Calculations with UPET at the PET-OMAD-S level are employed to determine the share of Hg replaced by Mg at which the density of ZnHgS2 (R3m) equals 6.14 g/cm³ within 0.20 g/cm³. Because runs can be performed only at 0, 25, 50, 75 and 100 %, the discussion that follows is confined to these settings.

Starting at 100 %, one obtains 3.06 g/cm³. A value that is too low at the very end of the range leaves only the settings on one side to be tried, and the search accordingly moved to 75 %, where the result was 3.89 g/cm³. A straight line through the last two runs reaches the target at about 7 %, and the nearest available setting, 0 %, gives 6.20 g/cm³. The result is therefore close enough to the target, and the search concluded after three runs.